What strain along [0001] under uniaxial stress puts the volume per atom of Al2Cu4Pt (R3m) at 13.564 Å³? Within 0.009 Å³ is good enough. We try settings one by one with PBE in SIESTA. We can't pick any setting we like. We can run at -1.6, -0.8, 0, +0.8 and +1.6 %, and only there.

At 0 %, the result is 13.611 Å³. That's our starting point.

Right now we are too high. Here is the physics: stretching a crystal usually gives it more volume. That points to -0.8 %. The result is 13.570 Å³.

That is close enough to 13.564 Å³. The search is done after two runs.